### Searching crystals of space group P4/nmm that contain tin for a target formation energy

Using UPET with PET-OMat-S, formation energy is calculated candidate by candidate to find which of 12 crystals of space group P4/nmm that contain tin reaches -0.6227 eV/atom within 0.0200 eV/atom. Earlier calculations give the mean nearest-neighbour distance of each candidate, as listed below.

```
candidate   mean nearest-neighbour distance (Å)
TiMnCo4Sn2                                2.608
Cu2Sn                                     2.602
LaZn2SnAs                                 2.759
CoAg2Sn                                   2.727
LaCu2Sn2                                  2.757
SnIBr                                     3.277
Ag2AuPdSn2                                2.802
Ni2AuPdSn2                                2.691
YTiSn                                     2.982
ScHfSn                                    3.009
Cu2AuPdSn2                                2.690
TiVCo4Sn2                                 2.610
```

The choice of candidates relies on a trend from earlier results for crystals of space group P4/nmm that contain tin: a larger mean nearest-neighbour distance mostly goes with a lower formation energy.

The first candidate, Cu2AuPdSn2, gives a formation energy of -0.1819 eV/atom. Since the value is too high, ScHfSn is tried next, having a larger mean nearest-neighbour distance of 3.009 Å. It yields -0.4924 eV/atom. Next is SnIBr, whose mean nearest-neighbour distance of 3.277 Å is larger. Its result is -0.6764 eV/atom. Combining the completed calculations with the search criterion places the mean nearest-neighbour distance of the sought crystal between 3.009 Å and 3.277 Å. None of the untested candidates lies within this window. Among the crystals computed so far, SnIBr came closest, with -0.6764 eV/atom.